Using PBE+D3(BJ) in Quantum ESPRESSO, I searched for the biaxial strain in the (0001) plane at which SnS2 (CdI2 type) has a phonon-limited hole mobility at 300 K normal to the strained plane of 29.0 cm²/(V s), with a tolerance of 1.0 cm²/(V s). Mobilities combine HSE06 bands (VASP) with GGA electron–phonon couplings (Quantum ESPRESSO). For this part of the report, the only settings that could be modelled were -1, -0.5, 0, +0.5 and +1 %.

Starting at 0 % gives a value of 35.8 cm²/(V s). As the value is too high and the right direction is not yet known, the next run was at +0.5 %. It gives 42.4 cm²/(V s). A straight line through the last two runs reaches the target at about -0.52 %. The nearest available setting is -0.5 %, which gives 29.6 cm²/(V s). This lies close enough to the target of 29.0 cm²/(V s), and the search was therefore stopped after three runs.